Biaxial strain in the (001) plane required for a target density in Ta3N5 (Imm2)

The target is a density of 11.7 g/cm³ for Ta3N5 (Imm2), within 0.1 g/cm³, and the setting to be found is the biaxial strain in the (001) plane. All runs use PBEsol in SIESTA 5.4.2. The available settings are limited to -3, -1.5, 0, +1.5 and +3 %, and no runs are possible between or beyond them.

Starting at +3 %, the calculation gives 10.7 g/cm³. So far the result is too low. It is known that stretching a crystal usually lowers its density, and this points to 0 % as the next setting. That run gives 11.2 g/cm³. From the last two runs, a linear estimate places the target near -3.0 %. The run at -3 %, the nearest available setting, gives 11.7 g/cm³. That is within the accepted range of the target, so the search finishes here.